Goal: a band gap of 1.30 eV (within 0.01 eV) for TeO3 (R-3c), reached by changing the strain along [0001] under uniaxial stress. Calculations were done with LDA in GPAW. Structure relaxation had been done in advance, with r2SCAN. Only the settings -1.5, 0, +1.5 and +3 % were available for the runs.

A first run was made at +3 % and gave 1.03 eV. After the first run at the end of the range gave too low a value, the only settings left were on one side of it. We ran 0 % next. The result was 1.23 eV. A linear estimate from the last two runs gave about -1.1 %. At -1.5 %, the nearest available setting, the result was 1.30 eV. The value was within the tolerance, so we stopped after three runs.

The following table lists the runs in the order in which they were done.

```
strain (%)  band gap (eV)
3                    1.03
0                    1.23
-1.5                 1.30
```